We look for the share of S replaced by Te that brings the lattice parameter a of GaIn3Se2S2 (P3m1) to 3.8899 Å, with a tolerance of 0.0100 Å. The calculations use PBE+D3(BJ) as implemented in VASP. The choice is restricted to the settings 0, 16.7, 50, 83.3 and 100 %, since runs are possible at these values only.

Our first run is at 16.7 % and gives 3.9165 Å. Since the result is too high and the direction is not yet known, a second run at 83.3 % is needed. It yields 4.0819 Å.

A linear estimate through the two most recent results points to about 6 %. At 0 %, the nearest setting available, we get 3.8836 Å. This is close enough to the target of 3.8899 Å, within the tolerance, and the search ends after three runs.